# Screening crystals of space group R3m for a given effective hole mass

Among 10 crystals of space group R3m, a crystal is sought whose effective hole mass is 0.17 mₑ ± 0.01 mₑ. Candidates are calculated one by one with optB88-vdW in CP2K 2026.2. All calculations use structures previously relaxed with r2SCAN. Known band gap of the candidates (earlier calculations):

```
candidate   band gap (eV)
Ga3In2P5            0.699
MgZn4Hg3S8          0.763
AlGa4P5             1.657
Mg3Zn4HgS8          1.742
ZnCd4Te5            0.644
NaCNO               4.441
AlGa4N5             2.054
Al3In2P5            1.249
AlGa4As5            0.543
Zn3CdTeSe3          0.728
```

For crystals of space group R3m, earlier results indicate that the effective hole mass is mostly larger where the band gap is larger. The search uses this as a guide. The first candidate is Zn3CdTeSe3, with an effective hole mass of 0.20 mₑ. The value is above the target, which calls for a smaller band gap. ZnCd4Te5, at 0.644 eV, gives 0.15 mₑ. Since the value lies below the target, Ga3In2P5 is chosen for its larger band gap of 0.699 eV. It yields 0.19 mₑ. For the target of 0.17 mₑ, the results so far and the search rule place the band gap of the wanted crystal between 0.644 eV and 0.699 eV. None of the untried candidates falls within these bounds. The nearest value found was 0.19 mₑ, for Ga3In2P5.